# Crystals of four elements: identification of a crystal with a target degree of spin polarisation near the Fermi level

To identify a crystal with a degree of spin polarisation near the Fermi level of 84.46 % (tolerance 4.00 %) among 12 crystals of four elements, candidates were calculated sequentially with r2SCAN in the unnamed code. The calculations were performed on structures previously relaxed with PBE.

The following table lists the candidates with their mean atomic masses, which are known beforehand.

| candidate | mean atomic mass (u) |
|---|---|
| Sr2ZrRuO6 (P4/mmm) | 46.35 |
| Mn3Co3AsP2 (P-62m) | 53.16 |
| RbYCr2O6 (P4/mmm) | 37.44 |
| Mn3Ni3AsP2 (P-62m) | 53.08 |
| ZnCoPdPt (Pmm2) | 106.45 |
| Y2ScTiO6 (I4/m) | 36.66 |
| Sr2ZrVO6 (P4/mmm) | 41.34 |
| TiRuPb2O6 (Fm-3m) | 65.93 |
| Ca2TiRuO6 (I4/m) | 32.51 |
| Mn3Pd3AsP2 (P-62m) | 68.99 |
| BaMnPbBi (Imm2) | 152.11 |
| Sr2ZrRuO6 (I4/m) | 46.35 |

Among crystals of four elements, a higher mean atomic mass has mostly been found together with a lower degree of spin polarisation near the Fermi level in earlier results. This trend is used to select candidates. The search starts with Mn3Co3AsP2, which gives 38.92 %. Since the value is below the target, Y2ScTiO6 is chosen next for its lower mean atomic mass of 36.66 u. It yields 86.41 %. This crystal is the one sought, and the search ends.